Searching crystals of four elements for a given elastic constant C33

We seek, among 15 crystals of four elements, one with an elastic constant C33 of 135 GPa (tolerance 10 GPa). Candidates are calculated one by one with r2SCAN in VASP.

Earlier calculations give the volume per atom of each candidate, listed below.

| candidate | structure | volume per atom (Å³) |
|---|---|---|
| BaCaZr2O6 | P4/mmm | 14.4 |
| Cd2HgTeS2 | P3m1 | 28.7 |
| LaNbGe2O8 | I-4m2 | 12.7 |
| Mg2InAgSe4 | I-42m | 27.1 |
| Be4CdSe3S2 | I-4m2 | 18.0 |
| Mg4AsBr3Cl2 | P-62m | 26.4 |
| MgHg2Te2Se | P3m1 | 32.8 |
| Cd4TeSe2S | P-42m | 29.5 |
| ScAlGaN3 | P3m1 | 9.7 |
| Sn3TeSeS | P3m1 | 28.4 |
| AlHgSbSe | R3m | 29.4 |
| In2CuBiSe2 | I-4m2 | 28.9 |
| YScInN3 | P3m1 | 12.9 |
| AlInBiP | P3m1 | 28.7 |
| In3AgP2Te2 | P-4m2 | 29.6 |

Earlier results for crystals of four elements show that those with a larger volume per atom mostly have a lower elastic constant C33. This guides the choice.

We begin with YScInN3, which gives 358 GPa. The result is too high, so a crystal with a larger volume per atom comes next: Mg4AsBr3Cl2, with a volume per atom of 26.4 Å³. It gives 80 GPa. The result is too low, so a crystal with a smaller volume per atom comes next: Be4CdSe3S2, with a volume per atom of 18.0 Å³. It gives 134 GPa. This is the crystal we were looking for, so the search ends here.